This section searches 10 crystals of space group P3m1 for a minimum direct gap of 1.676 eV, with a tolerance of 0.100 eV. The minimum direct gap of each candidate is computed in turn with GPAW at the RPBE level. The calculations used crystal structures relaxed with PBE.

The mean atomic mass of each candidate is already known and is listed below.

| candidate | mean atomic mass (u) |
|---|---|
| AlGaB2N4 | 22 |
| MgZn3Cd2O6 | 45 |
| GaAlN2 | 31 |
| Y2Al3BN6 | 29 |
| Sr3SiSe | 74 |
| Ca3SiSe | 45 |
| Ba3SiSe | 104 |
| AlIn2AsP2 | 66 |
| Zn3CdS4 | 55 |
| YGaSb2 | 101 |

The choice was guided by earlier results for crystals of space group P3m1, in which a higher mean atomic mass mostly comes with a smaller minimum direct gap.

Sr3SiSe is calculated first. Its minimum direct gap is 0.732 eV. The value is under the target. Next is Zn3CdS4, whose mean atomic mass is lower, at 55 u. The result is 1.679 eV. With this result the search is complete: this crystal is the one required.